The number of layers giving an effective hole mass of 1.978 mₑ ± 0.100 mₑ for ZrS2 (CdI2 type) is sought. Runs are made with r2SCAN+D3(BJ) in VASP. Runs are possible only at the following settings: 1, 2, 3 and 5 layers.

Starting at 2 layers, a value of 0.289 mₑ is found. This is too low. The direction is not known from one run, so a second run is made at 3 layers. It gives 1.935 mₑ. This falls within the tolerance, so no further settings were tried.